We calculate the Debye temperature of 13 crystals of two elements one by one with PET-OMat-S in UPET 0.3.1 until one lands within 8.0 K of 423.2 K.

The following table gives the mean nearest-neighbour distance of the candidates, taken from earlier calculations.

```
candidate            mean nearest-neighbour distance (Å)
Si3P4 (P6_3)                                      2.2494
Si5Ge7 (Cm)                                       2.4029
Fe3Pt (Cu3Au type)                                2.6432
NbAs2 (C2/m)                                      2.6463
CoPt3 (Cu3Au type)                                2.7452
Al3Cu (Cu3Au type)                                2.7706
TiZn2 (cubic Laves)                               2.6702
AgRu3 (I4/mmm)                                    2.7119
Li5Zr2 (R-3m)                                     2.7195
Cu7Ir (P4/mmm)                                    2.5607
Fe7Ni (C2/m)                                      2.4570
NbH2 (fluorite)                                   1.9829
Co7Ru (Cmm2)                                      2.4731
```

The choice draws on earlier results for crystals of two elements: where the mean nearest-neighbour distance is larger, the Debye temperature is mostly lower.

The first calculation, for Cu7Ir, returns a Debye temperature of 318.1 K. Too low. The next choice is Si3P4, with a smaller mean nearest-neighbour distance of 2.2494 Å, and it returns 472.4 K. From the last two results, a linear estimate gives a mean nearest-neighbour distance of about 2.3487 Å. The closest candidate left is Si5Ge7 (2.4029 Å), which gives 415.5 K. That value meets the target, which identifies this crystal and ends the search.